In this part I wanted to find out at which pressure the volume per atom of CoPtO2 (R-3m) reaches 10.33 Å³, within 0.01 Å³. To answer this I ran calculations with PET-OMat-S in UPET 0.3.1. I could only run the calculations at 0, 1.5, 3 and 4.5 GPa.

At 0 GPa, where I began, the value came out as 10.49 Å³.

The value so far was too high. Since pressure lowers the volume per atom, I moved to 3 GPa, which gave 10.33 Å³. Because this result is within the tolerance of the target, I did not need any further runs.